The question is at which biaxial strain in the (0001) plane the volume per atom of Li8HfO6 (R-3) comes to 9.096 Å³ to within 0.020 Å³. It is answered by calculations with PET-OMat-S in UPET. Only the settings -1, 0, +1 and +2 % are available for the calculations.

Run 1, at +2 %, gives 9.226 Å³.

The current result is too high. It is known that stretching a crystal usually gives it more volume, so the search moves to +1 %, where the value is 9.101 Å³. With this result inside the tolerance, the search is concluded.